### Screening crystals of space group Im-3m that contain rhodium for a target lattice parameter a

The task is to find, among 8 crystals of space group Im-3m that contain rhodium, a crystal with a lattice parameter a of 6.502 Å, within 0.050 Å. Candidates are calculated one at a time with PBEsol in GPAW.

The candidates and their known mean atomic mass are as follows.

| candidate | mean atomic mass (u) |
|---|---|
| NbV3Rh12 | 92.54 |
| Sc4AgRh3 | 74.55 |
| V3Rh12Sb | 94.34 |
| VRh12Sb3 | 103.20 |
| TiV3Rh12 | 89.73 |
| ZrV3Rh12 | 92.44 |
| Ti3AlRh4 | 72.78 |
| Sc4Ag3Rh | 75.79 |

The choice of candidates follows a trend seen in earlier results for crystals of space group Im-3m that contain rhodium, where a higher mean atomic mass mostly goes with a larger lattice parameter a. Candidate 1 is NbV3Rh12, and the result is 7.578 Å. With the result too high, the search turns to a lower mean atomic mass. Sc4AgRh3, with 74.55 u, gives 6.470 Å. This lies inside the tolerance, which identifies this crystal as the one sought.